### Screening crystals that contain calcium by formation energy

The aim was to find, among 15 crystals that contain calcium, one whose formation energy is -0.66 eV/atom to within 0.10 eV/atom, calculating candidates one after another with LDA in CP2K 2026.2.

For each candidate the volume per atom is already known from earlier calculations:

```
candidate	structure	volume per atom (Å³)
CaInAsO	P6_3mc	20.350
Ca6GeSnO2	P4/mmm	20.590
Ca2InSb	Amm2	28.143
CaLa2TiO6	P2_1/c	13.069
Ca3MgOF6	Pmn2_1	12.962
Ca3N2	R-3c	17.409
CaZnAsBr	R3m	31.673
Ca2SiGeSn2O10	C2	12.061
CaSi2	I4_1/amd	19.553
CaMg2Hg3O6	C2/m	14.083
CaHg2P2	I4/mmm	21.311
Ca2AlSb	Amm2	26.790
CaMgHN	I4_1md	12.936
Ca3SO6	P2_1/m	12.925
Ca6SiBiN2	Fm-3m	21.508
```

Among crystals that contain calcium, a larger volume per atom has mostly gone with a higher formation energy in earlier results, and this guides which candidate to try. For Ca3SO6, the first candidate, the formation energy is -2.72 eV/atom. As this falls short of the target, we moved to Ca2AlSb, a crystal with a larger volume per atom (26.790 Å³), which gives -0.67 eV/atom. This is within the tolerance, so the crystal sought has been found after two runs.